## A search over the pressure for a wanted maximum zone-centre phonon frequency without LO shift of GaInAsP (P3m1)

At which pressure does the maximum zone-centre phonon frequency without LO shift of GaInAsP (P3m1) reach 320 cm⁻¹, within 1 cm⁻¹? This is answered by calculations with GFN1-xTB in tblite. We can perform runs at 0, 1, 2, 3 and 4 GPa, but at no other settings.

A first calculation at 2 GPa returns 334 cm⁻¹. The value lies above the target, and a single point does not tell the direction, so we try 4 GPa next and obtain 348 cm⁻¹. Assuming a straight-line dependence through the last two runs, the target would be met at about 0.0 GPa. At 0 GPa, the nearest available setting, the result is 320 cm⁻¹. The result lies close enough to the target of 320 cm⁻¹, and the search stops after three runs.